Search among 11 crystals of four elements for one with a density of 9.3 g/cm³, with a tolerance of 0.2 g/cm³. The density of each candidate is calculated in turn, with PBEsol+U in SIESTA. Candidates and their known mean atomic mass:

| candidate | structure | mean atomic mass (u) |
|---|---|---|
| BaTiAl2O6 | I-42m | 33.52 |
| TiAl2PbO6 | I-42m | 40.50 |
| ZnCdCu2F8 | I422 | 38.07 |
| Ba2TiSnO6 | P4mm | 53.72 |
| HfTi2Pb3O9 | Cmmm | 69.32 |
| ZrHfTi2O8 | C222 | 41.12 |
| BaCaTi2O6 | Amm2 | 36.91 |
| CaTi2SnO6 | P4/mmm | 35.05 |
| Cs2KCrF6 | Fm-3m | 47.09 |
| HfTiPb2O6 | Imm2 | 73.68 |
| ZrTi2Pb3O9 | Cmmm | 63.50 |

Earlier results for crystals of four elements show that those with a higher mean atomic mass mostly have a higher density. This guides the choice among the candidates.

For HfTi2Pb3O9, the first candidate, the calculated density is 8.9 g/cm³.

Below target, so the next pick is HfTiPb2O6, whose mean atomic mass, 73.68 u, is higher. Result: 9.3 g/cm³.

This is the crystal we were looking for, so the search stops here.